Among 12 crystals that contain cadmium we look for a crystal whose mean nearest-neighbour distance is 2.7125 Å to within 0.0400 Å. Each candidate is calculated separately with MACE-MPA-0, using MACE 0.3.16. The mean atomic mass of each candidate is already known and listed below.

| candidate | structure | mean atomic mass (u) |
|---|---|---|
| HfCdO3 | R3c | 68 |
| ZnCdRh4O8 | F-43m | 51 |
| Na6CdSn2 | C2/m | 54 |
| MgCdSn2O6 | R3 | 47 |
| BaCdPt | P-6m2 | 148 |
| Cd3HgSe4 | R-3m | 107 |
| ZnCd3S4 | I-42m | 66 |
| CdCoPt2O4 | P2/m | 78 |
| ZrTiCd2O6 | P4/mmm | 46 |
| ZnCdTeSe | I2_12_12_1 | 96 |
| CdPb2Te3 | P-3m1 | 152 |
| Nb6InCd | Pm-3 | 98 |

Earlier results for crystals that contain cadmium show that those with a higher mean atomic mass mostly have a larger mean nearest-neighbour distance. This guides the choice of candidates.

First, MgCdSn2O6 is calculated, with a mean nearest-neighbour distance of 2.0886 Å.

The last value is too low. Choosing a higher mean atomic mass leads to Nb6InCd, with a mean atomic mass of 98 u, which gives 2.7221 Å.

Since this value is within the tolerance of the target, the crystal is the one sought, found after two runs.